To find which of 10 crystals that contain yttrium reaches an effective electron mass of 1.6 mₑ (within 0.1 mₑ), I calculated candidates one after the other using PBEsol in VASP 6.6.1.

From calculations done before, the minimum direct gap of each candidate is as follows:

```
candidate,structure,minimum direct gap (eV)
RbYO2,R-3m,3.73
YSc3Al2N6,Cm,2.50
Y2Ga5N7,R-3m,1.16
CsYO2,P6_3/mmc,3.02
YbYAl2O6,P-3m1,3.97
Y3Sc2B3N8,Pm,0.95
YGa2BN4,Pm,1.75
Y2ZrSiO7,Cm,4.75
LaYSc2O6,R3,4.16
Y2GaInN4,Pm,0.75
```

For crystals that contain yttrium, previous results suggest that the minimum direct gap and the effective electron mass mostly rise together. Candidates with a larger minimum direct gap should therefore have a larger effective electron mass, and I chose on that basis. I started with Y2Ga5N7, which gave 0.3 mₑ. That is too low, so the next candidate needed a larger minimum direct gap: LaYSc2O6, with 4.16 eV. It gave 1.6 mₑ. This one fits, and the search ended after two runs.